This search covers 11 crystals that contain zinc. The target maximum zone-centre phonon frequency without LO shift is 256.90 cm⁻¹, with a tolerance of 6.00 cm⁻¹. One candidate at a time is calculated with Stillinger-Weber, using LAMMPS 22 Jul 2025.

For each candidate, earlier calculations provide the volume per atom. The table collects these values.

```
candidate     structure  volume per atom (Å³)
Zn5Cd5Se8S2          Cm                  24.5
Zn2Cd2Te2SeS       P3m1                  27.3
Zn2TeSe            P3m1                  25.6
Zn7Se5S2            R3m                  21.9
Zn6Se5S            P3m1                  22.3
Zn5HgTe3Se3        P3m1                  26.2
Zn4CdTe4S          Imm2                  27.5
Zn5CdTe3S3         P3m1                  24.7
ZnCd3Se4          P-43m                  26.4
ZnCd3Te4           P3m1                  32.4
Zn2CdHgS4            Cm                  22.2
```

Among crystals that contain zinc, a larger volume per atom mostly goes with a lower maximum zone-centre phonon frequency without LO shift. Earlier results show this. We use it to choose the next candidate. The first crystal tried is Zn6Se5S. The result is 437.71 cm⁻¹. The value lies above the target. So the next candidate should have a larger volume per atom. We take Zn4CdTe4S, whose volume per atom is 27.5 Å³. The result is 415.87 cm⁻¹. The result is too high. The search moves to a larger volume per atom. The next candidate is ZnCd3Te4, at 32.4 Å³. It yields 260.97 cm⁻¹. This is within the tolerance of the target. This crystal is the one we were looking for.